The question is which of 9 point defects in crystals that contain germanium has a gap between filled and empty levels of 0.9 eV, within 0.2 eV. I calculated the gap between filled and empty levels one candidate at a time with HISS in the unnamed plane-wave code. Earlier calculations give the change in volume per atom of each candidate, listed in the table below.

```
candidate,crystal structure,defect,change in volume (%)
ZnGeO3,Pnma,"P-doped, cell of 40 atoms",4.58
GeO2,P3_121,4.17% Se,4.58
CaGe2O5,P-1,5% Se,4.89
ZnGeSb2,I-42d,"Cd-doped, cell of 32 atoms",1.25
La2MgGeO6,R-3,"Sb-doped, cell of 70 atoms",2.23
CaTiGeO5,C2/c,"P-doped, cell of 32 atoms",4.35
Ag2HgGeTe3S,Cm,"Se-doped, cell of 32 atoms",0.81
MgGeO3,R-3,16.7% S,21.26
Mg2GeO4,spinel,"Cd-doped, cell of 56 atoms",1.59
```

Earlier results for point defects in crystals that contain germanium suggest that the gap between filled and empty levels is mostly larger when the change in volume per atom is larger. That guided my choice. The first run, on P-doped ZnGeO3, gives 2.5 eV. With the value too high, the next candidate is Se-doped Ag2HgGeTe3S, with a smaller change in volume per atom (0.81 %). It yields 0.8 eV. This crystal is the one I was searching for.